# The band gap of CrGeTe3 (single layer) as a function of biaxial strain in its plane

The aim is the biaxial strain in its plane that brings the band gap of CrGeTe3 (single layer) to 0.636 eV within 0.020 eV. The calculations use PBE in SIESTA 5.4.2. Calculations are available only at 0, +1.2, +2.4 and +3.6 %.

Starting at 0 %, we obtain 0.464 eV. At the extreme setting the first result was too low, which leaves settings on one side only. The next run, at +2.4 %, gave 0.676 eV. The target lies between the results at 0 % and +2.4 %, so the next run is at +1.2 %, which lies between them. It gives 0.585 eV. Between +1.2 % and +2.4 %, two adjacent settings, the result passes through 0.636 eV without either run falling within the tolerance. The search thus ends without a match. The nearest result, 0.676 eV, belongs to +2.4 %, and interpolation places the target at about +1.9 %.